The aim was to find, among 14 crystals of four elements, a crystal whose minimum direct gap is 1.16 eV to within 0.08 eV. Each candidate was calculated separately using PBEsol+D3(BJ) in SIESTA 5.4.2.

The mean atomic mass is already known for all candidates:

| candidate | structure | mean atomic mass (u) |
|---|---|---|
| Al2GaSb2As | P3m1 | 73.7 |
| Mg3BeHg3Se7 | R3m | 88.3 |
| NaLiBi2O6 | R3 | 54.4 |
| AlGa6As5P2 | Cm | 63.0 |
| KLiBi2O6 | R3 | 56.0 |
| BaAlSiH | P3m1 | 48.4 |
| AlBSbP | R3m | 47.6 |
| MgCdS2O8 | Amm2 | 27.4 |
| Cs2CuBiF6 | Fm-3m | 65.2 |
| HgPbTeSe | P6_3mc | 153.6 |
| Zn2Al3InO8 | Cm | 32.5 |
| Ga4Sb2AsP | Pm | 78.5 |
| Zn4CdSe3S2 | I-4m2 | 67.5 |
| ZnCdAsI | P3m1 | 94.9 |

Among crystals of four elements, a higher mean atomic mass has generally gone together with a smaller minimum direct gap in earlier results. The selection here is guided accordingly. For the first candidate, AlBSbP, the minimum direct gap comes out as 1.66 eV. That is too high, so the next candidate should have a higher mean atomic mass: AlGa6As5P2, at 63.0 u. It gave 1.16 eV. This crystal is therefore the one that was sought.